**Target formation energy: a search through crystals that contain aluminium**

The question is which of 9 crystals that contain aluminium has a formation energy of -0.20 eV/atom, within 0.04 eV/atom. The formation energy is calculated with AM05 in Quantum ESPRESSO 7.5, one candidate at a time. The following table gives the volume per atom of the candidates. These values come from earlier calculations.

```
candidate  structure  volume per atom (Å³)
Al3Rh           R-3m                 15.00
Al4As3P         P3m1                 22.36
Al2CO           R-3m                 10.00
Al2NiAg        P-6m2                 14.14
AlGaInSb3       P3m1                 30.91
Al2CuAu        P-3m1                 16.38
LaAlO3          P3m1                 13.24
Sc2AlInN4       Pmmm                 10.87
Al4BiAs3        P3m1                 25.05
```

Earlier results cover crystals that contain aluminium. Within this group, the formation energy is mostly higher when the volume per atom is larger. This trend guides the next choice. The first candidate is Al4As3P. Its formation energy comes out as -0.42 eV/atom. The value lies below the target. So the next candidate should have a larger volume per atom. Al4BiAs3 is chosen, at 25.05 Å³. Its result is -0.21 eV/atom. Its value meets the target of -0.20 eV/atom within the tolerance. The search stops with this crystal.